The goal is a maximum gap near the Fermi level of 2.83 eV, within 0.10 eV, and the candidates are 13 point defects in crystals that contain oxygen. Calculations with AM05 in SIESTA 5.4.2 are done for one candidate at a time.

The table below lists the distance to the site's neighbours of every candidate, taken from earlier calculations.

| candidate | crystal structure | defect | mean distance to neighbours (Å) |
|---|---|---|---|
| HfO2 | P4_2/nmc | Nb-doped, −2% biaxial strain in the (001) plane, cell of 24 atoms | 2.003 |
| SiGeO4 | Cmmm | 12.5% Ga, −2.25% biaxial strain in the (001) plane | 1.918 |
| SiGe3O8 | P2/m | 12.5% F | 2.244 |
| SrTiO3 | Amm2 | 16.7% Nb | 1.973 |
| ZnWO4 | P2/c | Hf-doped, cell of 24 atoms | 2.083 |
| Li3CrO4 | Pmn2_1 | 6.25% F | 1.908 |
| BaSnO3 | cubic perovskite | Sr-doped, cell of 40 atoms | 2.902 |
| LiAg3O2 | Ibam | Cd-doped, cell of 24 atoms | 2.255 |
| ZnO | zinc blende | Pd-doped, cell of 32 atoms | 2.146 |
| PtGeO3 | Cc | 25% Ga | 2.037 |
| Cu2O | Pn-3m | N-doped, cell of 24 atoms | 1.795 |
| Ba3Nb2O8 | R-3m | Ta-doped, cell of 26 atoms | 1.852 |
| Sr2TaAlO6 | Fm-3m | 8.33% S | 2.340 |

Among point defects in crystals that contain oxygen, a larger distance to the site's neighbours has mostly gone together with a smaller maximum gap near the Fermi level in earlier results, and the search uses this to choose the next candidate.

We start with Nb-doped HfO2, which gives 3.36 eV. That is too high. A candidate with a larger distance to the site's neighbours is needed, so Hf-doped ZnWO4 (2.083 Å) comes next and gives 3.01 eV. A linear estimate puts the target at a distance to the site's neighbours of about 2.124 Å. Of the remaining crystals, Pd-doped ZnO comes closest with 2.146 Å, and its calculation gives 0.40 eV. Summary of the search: no match was found. The distance to the site's neighbours of the wanted crystal is expected to lie between 2.083 Å and 2.146 Å, based on the values obtained so far and the selection rule. The untried candidates all fall outside this range. The closest computed value is 3.01 eV, for Hf-doped ZnWO4.